## Search over share of In replaced by Al for a wanted volume per atom of InSe (rock salt)

What share of In replaced by Al brings the volume per atom of InSe (rock salt) to 20.1 Å³, within 0.3 Å³? This was settled by calculations with r2SCAN, using VASP 6.6.1. Calculations are restricted to the settings 0, 25, 50, 75 and 100 %, and no others can be run.

The search was started at 0 %, where 25.3 Å³ was obtained. Since the first run already used an extreme setting and its value came out too high, the search could only continue in one direction. The next run was made at 50 %, which gave 22.9 Å³.

This moved toward the target but not far enough, and the next run was made further on, at 75 %. It gave 21.6 Å³. The last step went the right way but not far enough, so 100 %, further on, was run next. It gave 20.1 Å³. At 100 %, the value of 20.1 Å³ meets the target. The search took four runs.